Picking a crystal by its band gap from crystals that contain oxygen

One of 9 crystals that contain oxygen is wanted whose band gap is 3.350 eV within 0.200 eV. The band gap comes from mBJ runs in VASP, one crystal per run. Structures were relaxed beforehand with LDA. The table gives the known mean atomic mass of every candidate.

```json
[
  {"candidate": "MgSiO3", "structure": "R-3", "mean atomic mass (u)": 20},
  {"candidate": "Mg3Zn5O8", "structure": "Pm", "mean atomic mass (u)": 33},
  {"candidate": "SrTiO3", "structure": "cubic perovskite", "mean atomic mass (u)": 37},
  {"candidate": "Al2O3", "structure": "R-3", "mean atomic mass (u)": 20},
  {"candidate": "Li2HfMoO6", "structure": "R-3", "mean atomic mass (u)": 38},
  {"candidate": "Ba2ScGaO4F2", "structure": "I4/mmm", "mean atomic mass (u)": 49},
  {"candidate": "SiO2", "structure": "rutile", "mean atomic mass (u)": 20},
  {"candidate": "SnSiO3", "structure": "Amm2", "mean atomic mass (u)": 39},
  {"candidate": "Zr2TiGeO8", "structure": "Pmm2", "mean atomic mass (u)": 36}
]
```

Among crystals that contain oxygen, a higher mean atomic mass has mostly gone with a smaller band gap in earlier results, and the search uses this. The calculation for Li2HfMoO6, the first candidate, yields 2.987 eV. Below the target. Next is Zr2TiGeO8, whose mean atomic mass is lower at 36 u, with a result of 3.493 eV. The crystal fits the target 3.350 eV. The search is finished.